Finding a crystal with a given volume per atom among crystals of space group I4/mmm

Here it is shown how one of 12 crystals of space group I4/mmm can be found with a volume per atom within 0.60 Å³ of 12.86 Å³. Each calculation is made with AM05 in SIESTA and covers a single candidate. For all candidates, the mean atomic mass is known in advance. It is given in the table below.

| candidate | mean atomic mass (u) |
|---|---|
| Nb2Se5 | 83.0 |
| Li2CN2 | 10.8 |
| Li2SiN2 | 14.0 |
| SrPd2P2 | 72.5 |
| BaRu2P2 | 80.3 |
| Pb4As | 180.7 |
| AsP4 | 39.8 |
| Sr2MoO4 | 47.9 |
| Li2GeN2 | 22.9 |
| MoSi2 | 50.7 |
| AlPt2 | 139.0 |
| AlCd2 | 83.9 |

From earlier results it is known that, for crystals of space group I4/mmm, the volume per atom is mostly larger when the mean atomic mass is higher. This rule, which is limited to crystals of space group I4/mmm, is followed here.

The first candidate is Li2SiN2, for which a volume per atom of 14.34 Å³ is obtained. The result lies above the target. For this reason Li2CN2 is taken next, as its mean atomic mass is lower (10.8 u). A value of 12.36 Å³ is obtained. Since the result is close enough to the target, 12.86 Å³, this crystal is taken as the answer.